Biaxial strain in the (001) plane needed for a target volume per atom in WMoSe2S2 (Pm)

Target: volume per atom of WMoSe2S2 (Pm) at 19.5 Å³ ± 0.1 Å³. Variable: biaxial strain in the (001) plane. Method rev-vdW-DF2, program VASP. Runs are available only at 0, +1, +2 and +3 %.

At 0 %: 19.3 Å³. Value so far is too low. Since stretching a crystal usually gives it more volume, the next setting is +1 %, which gives 19.6 Å³. This is within the tolerance around the target of 19.5 Å³, so the search ends here after two runs. Interpolation between the bracketing runs gives about +0.67 % for 19.5 Å³.